# Selecting from crystals that contain gold by minimum direct gap

This search identifies, among 12 crystals that contain gold, a crystal whose minimum direct gap equals 0.75 eV within 0.09 eV, calculating one candidate at a time (LAK, VASP). The underlying crystal structures were obtained by relaxation with r2SCAN.

The mean atomic mass, already known, is listed for each candidate:

| candidate | structure | mean atomic mass (u) |
|---|---|---|
| AuSnAs | C2 | 130.20 |
| ScAu2BiO4 | P-3m1 | 88.98 |
| K2ScAuCl6 | Fm-3m | 53.28 |
| KAuC2N2 | R-3 | 48.02 |
| NaAuTe4 | P2/c | 121.73 |
| Ba2AuN | R3m | 121.41 |
| K4AgAuBi2 | C2/m | 109.90 |
| Au3AsSe3 | R3c | 128.96 |
| K2AuSbCl6 | Fm-3m | 60.96 |
| ScAuSn | half-Heusler | 120.21 |
| CsAuC2N2 | R-3 | 63.65 |
| K2InAuCl6 | Fm-3m | 60.27 |

The choice is guided by earlier results for crystals that contain gold: those with a higher mean atomic mass mostly have a smaller minimum direct gap.

1. We start with CsAuC2N2, whose minimum direct gap comes out as 3.66 eV.
2. To lower the result, the next candidate has a higher mean atomic mass: AuSnAs at 130.20 u, yielding 0.79 eV.

This crystal fulfils the requirement, and the search is complete after two runs.